**Selecting a crystal by effective hole mass among crystals that contain cadmium**

This search looks among 9 crystals that contain cadmium for an effective hole mass of 2.030 mₑ, within 0.070 mₑ, calculating one candidate at a time with r2SCAN in VASP 6.6.1. Values of the minimum direct gap from earlier calculations are collected below for all candidates.

| candidate | structure | minimum direct gap (eV) |
|---|---|---|
| Cd4TeSe2S | Pm | 0.7 |
| Mg3Zn2Cd3Se8 | Pm | 1.8 |
| Cd2PbS3 | P-3m1 | 1.7 |
| TlCdI3 | Cmcm | 2.6 |
| Zn3CdO4 | R3m | 0.5 |
| In4CdP4S | R3m | 0.9 |
| MgHfCdGeO6 | R3 | 3.7 |
| CdAg2SiS4 | I-42m | 1.5 |
| HfCd4SiO8 | P2/m | 1.8 |

For crystals that contain cadmium, earlier results indicate that the effective hole mass is mostly larger where the minimum direct gap is larger, which informs the choice of candidate. Starting with In4CdP4S, the effective hole mass comes out as 0.209 mₑ. TlCdI3 follows, as its minimum direct gap of 2.6 eV is larger and the last result was too low. The result is 0.891 mₑ. Since the result is too low, MgHfCdGeO6 is chosen for its larger minimum direct gap (3.7 eV). It gives 2.007 mₑ. This matches the target of 2.030 mₑ within the tolerance, and after three runs the crystal sought has been found.